To find a crystal with a minimum direct gap of 3.5 eV, within 0.2 eV, candidates from a set of 12 crystals of two elements are calculated one by one. The calculations use PBE0@PBE in GPAW. Structural relaxation was done beforehand with PBE, and the values here were calculated on those structures.

For every candidate, the mean atomic mass is already known. It is given in the following table.

```json
[
  {"candidate": "Y2O3", "structure": "P2_1/m", "mean atomic mass (u)": 45.2},
  {"candidate": "CsCl", "structure": "CsCl type", "mean atomic mass (u)": 84.2},
  {"candidate": "Si7Ge", "structure": "Pm", "mean atomic mass (u)": 33.7},
  {"candidate": "ZnF2", "structure": "Pbcn", "mean atomic mass (u)": 34.5},
  {"candidate": "SiO2", "structure": "P4_32_12", "mean atomic mass (u)": 20.0},
  {"candidate": "SiGe", "structure": "P6_3mc", "mean atomic mass (u)": 50.4},
  {"candidate": "Ga2Te3", "structure": "Cc", "mean atomic mass (u)": 104.4},
  {"candidate": "WO3", "structure": "P4/nmm", "mean atomic mass (u)": 58.0},
  {"candidate": "SiO2", "structure": "Cm", "mean atomic mass (u)": 20.0},
  {"candidate": "Al2S3", "structure": "P6_1", "mean atomic mass (u)": 30.0},
  {"candidate": "Ge3N4", "structure": "Fd-3m", "mean atomic mass (u)": 39.1},
  {"candidate": "CaF2", "structure": "fluorite", "mean atomic mass (u)": 26.0}
]
```

Among crystals of two elements, earlier results suggest that the minimum direct gap mostly falls as the mean atomic mass rises. The search uses this to choose the next candidate.

The search starts with SiGe, whose minimum direct gap turns out to be 1.5 eV. To bring the result up, the search picks a crystal with a lower mean atomic mass: Si7Ge (33.7 u). It gives 1.9 eV. The last result is too low, so a crystal with a lower mean atomic mass is next: SiO2 (P4_32_12), whose mean atomic mass is 20.0 u. It gives 8.0 eV. Drawing a straight line through the last two points gives a mean atomic mass of roughly 30.1 u for the target, and the nearest remaining candidate, Al2S3 (30.0 u), yields 5.0 eV. This search did not find a matching crystal in four runs. Its results, read together with the search rule, place the wanted mean atomic mass between 30.0 u and 33.7 u. No untried candidate has a mean atomic mass within those bounds. The closest value obtained was 5.0 eV, for Al2S3.